### Finding the strain along [110] under uniaxial stress that gives ZrSnO3 (P4mm) the right transverse strain

To settle which strain along [110] under uniaxial stress yields a transverse strain of 0.163 % for ZrSnO3 (P4mm), within 0.030 %, a series of rSCAN calculations was run in VASP. Because runs can only be performed at -1, -0.5, +0.5 and +1 %, the question comes down to choosing among these settings.

Starting at -1 %, the calculation returns 0.337 %. So far the result is too high. Physics offers a guide here: a crystal that is stretched in one direction usually shrinks across it. Following that hint, the next run uses -0.5 % and yields 0.157 %. This result is close enough to the target of 0.163 %, and the search stops.